The aim is to find the strain along [001] under uniaxial stress at which CoNiCu4Sn2 (Amm2) has a density of 9.19 g/cm³, within 0.01 g/cm³. Each run is a SevenNet-l3i5 calculation in SevenNet. The available settings are -2.4, -1.2, 0, +1.2 and +2.4 %, and runs at any other setting are not possible.

Run 1, at 0 %: 9.22 g/cm³. Because stretching a crystal usually lowers its density, a value that is too high calls for a move toward +2.4 %. That run gives 9.16 g/cm³.

From the last two runs, a linear estimate gives roughly +1.2 %. The closest setting that can be used is +1.2 %. It yields 9.19 g/cm³. That meets the target of 9.19 g/cm³. Search complete.